The aim is to find the share of As replaced by P at which the lattice parameter c of GaInSbAs (Pm) equals 10.733 Å to within 0.010 Å. I use SevenNet-0 calculations carried out with SevenNet 0.13.0. The settings available to me were 0, 33.3, 66.7 and 100 %, and I have no results in between.

The initial run at 33.3 % gives a value of 10.671 Å. The value so far falls short of the target. To find the right direction, I make a second run at 66.7 % and find 10.581 Å.

The last two runs, joined by a straight line, put the target at roughly 10 %. At 0 %, the nearest available setting, I find 10.734 Å. The result agrees with 10.733 Å within the tolerance, which concluded the search. In total I made three runs.

The following table collects these runs in the order I made them.

| share replaced (%) | c (Å) |
|---|---|
| 33.3 | 10.671 |
| 66.7 | 10.581 |
| 0 | 10.734 |